Selection of a candidate from crystals that contain iridium on the basis of formation energy

We sought, among 10 crystals that contain iridium, a crystal with a formation energy of −0.452 eV/atom, within 0.070 eV/atom. The formation energy was calculated for one candidate at a time with PBE in VASP. The following table gives the known mean atomic mass for every candidate.

```
candidate	structure	mean atomic mass (u)
Mn5Ir7B3	P2/m	110.18
SrCaIrO4	I4mm	54.84
Ag4Pt3Ir	P-6m2	151.12
K2IrMoO6	P4/mmm	46.24
Ni3Ir	Cu3Au type	92.07
Pd3Ir	Cu3Au type	127.87
HoFeIr2C2	P-62m	104.87
Ti2MnIr	P4/mmm	85.72
IrTe2	CdI2 type	149.14
AlPt2Ir2As	P4mm	146.08
```

Among crystals that contain iridium, a higher mean atomic mass has in earlier results mostly gone with a higher formation energy. The selection of candidates was guided accordingly.

For HoFeIr2C2, taken first, the result is 0.179 eV/atom. As the result exceeds the target, we turned to Ti2MnIr, whose mean atomic mass is lower (85.72 u). The calculated value is −0.698 eV/atom. From the last two results, a linear estimate gives a mean atomic mass of approximately 91.09 u. Among the candidates not yet calculated, Ni3Ir (92.07 u) is nearest, and its value is 0.041 eV/atom. After three runs, the search was stopped without a match. On the basis of the results obtained and the rule used to guide the search, the crystal sought should have a mean atomic mass between 85.72 u and 92.07 u, but none of the untried candidates falls within this range. The closest value found was that of Ti2MnIr, at −0.698 eV/atom.